Among 13 crystals of four elements, we seek one whose band gap is 1.43 eV within 0.10 eV, calculating candidates one by one with r2SCAN in GPAW.

Values of the formation energy, known from earlier calculations, are given for each candidate in the table below.

```
candidate	structure	formation energy (eV/atom)
Cs2AlGaS4	C2	-1.423
Ni2CuAg3Sn2	Pm	0.100
AlIn7Sb2As6	Pm	-0.356
CdHgSeS	I-4m2	-0.521
GaIn3Cd2S8	C2	-0.780
ZrHfPb2O6	Amm2	-2.734
Ba3SrSn2O8	Amm2	-2.593
Ta2NbRu4W	P4mm	-0.176
InNi3Pd3Sn	Pmm2	0.116
Ag6SbAsO8	P23	-0.678
AlCuPt2F12	P-1	-2.068
Rb2Pt3Se2S2	Fmm2	-0.835
Be2SiGeAs4	I-4	-0.277
```

For crystals of four elements, earlier results link a higher formation energy with a smaller band gap in most cases, which indicates where to look next.

For Ag6SbAsO8, the first candidate, the result is 0.00 eV.

A value that is too low calls for a lower formation energy, so Cs2AlGaS4, whose formation energy is -1.423 eV/atom, is calculated next, giving 3.80 eV.

Joining the last two points by a straight line gives about -0.958 eV/atom as the formation energy for the target. Among those left, Rb2Pt3Se2S2 at -0.835 eV/atom is nearest, with a result of 1.43 eV.

The search therefore ends here, with this crystal as the one sought.